The biaxial strain in the (0001) plane that gives KBrO3 (R3m) a chosen band gap

The target is a band gap of 4.05 eV for KBrO3 (R3m), within 0.01 eV. The setting to vary is biaxial strain in the (0001) plane. Each run uses r2SCAN in GPAW. The settings at which a calculation may be performed are restricted to 0, +1.2, +2.4 and +3.6 %.

Start at 0 %. The result is 3.94 eV.

The first run used a setting at one end of the range. Its result was too low. Only settings on one side remain. The next run uses +2.4 %. It gives 4.05 eV.

The target is met within the tolerance. That ends the search after two runs.